At what strain along [010] under uniaxial stress does the band gap of BN (Fmm2) come to 3.16 eV, within 0.01 eV? To answer this, we ran calculations with vdW-DF-cx in SIESTA at a sequence of settings. The calculations could only be carried out at -2, -1, 0, +1 and +2 %, so the answer has to be read from these settings.

Our starting point was 0 %, where the calculation gave 3.05 eV. Since the value was below the target and one run alone gave no indication of direction, we tried +2 % next and obtained 3.18 eV. The target therefore lies between the results at 0 % and +2 %, so we ran next at +1 %, which lies between them, and obtained 3.12 eV. The search ended without a setting that meets the tolerance. The target of 3.16 eV lies between the results for the neighbouring settings +1 % and +2 %, but neither comes close enough, and the nearer of the two is +2 % with 3.18 eV. A straight line between the two results reaches the target at about +1.7 %.

For reference, every run mentioned above is collected in the following table in the order it was carried out.

| strain (%) | band gap (eV) |
|---|---|
| 0 | 3.05 |
| 2 | 3.18 |
| 1 | 3.12 |